Which of 10 films that contain phosphorus has a work function of 5.22 eV (tolerance 0.06 eV)? Candidates are evaluated sequentially with PBEsol in VASP.

Earlier calculations give the mean nearest-neighbour distance of each candidate:

| candidate | crystal structure | film | mean nearest-neighbour distance (Å) |
|---|---|---|---|
| InB2P3(10-10) | – | 8 Å, In at the surface | 2.06 |
| CoP(100) | Pnma | 10.0 Å | 2.18 |
| CeRuPO(100) | P4/nmm | 4.0 Å | 2.22 |
| ErP(001) | rock salt | 5.6 Å | 2.78 |
| CsMn2P2(101) | I4/mmm | 3.6 Å | 2.46 |
| Ca2P(10-11) | R-3m | 7.1 Å | 2.74 |
| ZnPbPN(11-20) | P3m1 | 5.7 Å | 2.10 |
| Ru2P(111) | antifluorite | 9.5 Å | 2.36 |
| Lu2BiP(11-20) | R-3m | 8.0 Å | 2.75 |
| ZrRuP(10-10) | P-62m | 5.6 Å | 2.50 |

Among films that contain phosphorus, previous calculations indicate that those with a larger mean nearest-neighbour distance mostly have a smaller work function, which is used to select the next candidate.

The search starts with Ca2P(10-11): 2.79 eV. The last value lies below the target. Moving to a smaller mean nearest-neighbour distance, ZnPbPN(11-20) (2.10 Å) is calculated, and 5.26 eV is obtained. This crystal meets the criterion. The search ends after two runs.